To find where the minimum direct gap of ZnCdSe2 (P3m1) comes to 0.707 eV, within 0.009 eV, we vary the pressure and calculate each setting with PBEsol in VASP. We can compute the crystal only at 0, 2, 4 and 6 GPa.

We start at 0 GPa and obtain 0.643 eV.
No setting lies past the first one, and that first run gives a value that is too low. The search therefore turns to the remaining side and tries 4 GPa, which produces 0.774 eV.
A linear estimate places the target around 2.0 GPa. We take the nearest setting, 2 GPa, and obtain 0.713 eV.
The value falls inside the tolerance around the target, which ends the search after three runs.